Which of the crystals that contain tellurium has the wanted density

Which of 9 crystals that contain tellurium has a density of 8.4 g/cm³, within 0.1 g/cm³? The density is calculated with revTPSS in VASP 6.6.1, one candidate at a time.

The table below lists each candidate with its mean atomic mass, which is known in advance.

| candidate | mean atomic mass (u) |
|---|---|
| ZnHgTeSe (Pmm2) | 118 |
| Mg6SiTe2C (Fm-3m) | 44 |
| BaSrZnTeO6 (F-43m) | 51 |
| SnPb4Te5 (I4/mmm) | 159 |
| Hg2TeSe (P-4m2) | 152 |
| ZnPbTeSe (P3m1) | 120 |
| PdTe2 (Pa-3) | 121 |
| SnPb4Te4Se (R3m) | 154 |
| HgPb4Te4Se (R3m) | 162 |

To choose among the candidates, we use what earlier results for crystals that contain tellurium show: a higher mean atomic mass mostly comes with a higher density. We begin with ZnHgTeSe. Its density comes out as 6.9 g/cm³. Because this is too low, we try SnPb4Te5, which has a higher mean atomic mass (159 u), and obtain 7.8 g/cm³. The result falls short, and the next choice is HgPb4Te4Se, whose mean atomic mass of 162 u is higher. It yields 8.5 g/cm³. With this result the search is complete, and this is the crystal that was looked for.